The question is which pressure gives PbS (rock salt) a lattice parameter a of 5.726 Å, allowing a deviation of 0.009 Å. I answer it with UPET, at the PET-OMAD-S level. I can only run calculations at the following settings: 0, 1.5, 3 and 6 GPa.

The first run, at 0 GPa, gives 5.905 Å. With the value too high at this point, I use the fact that pressure usually shortens the lattice parameters. Accordingly I run 3 GPa next, which gives 5.805 Å.

Drawing a straight line through the two latest results, I expect the target at roughly 5.4 GPa. The nearest setting I can use is 6 GPa. It gives 5.725 Å. With this value inside the tolerance, the search is complete after three runs.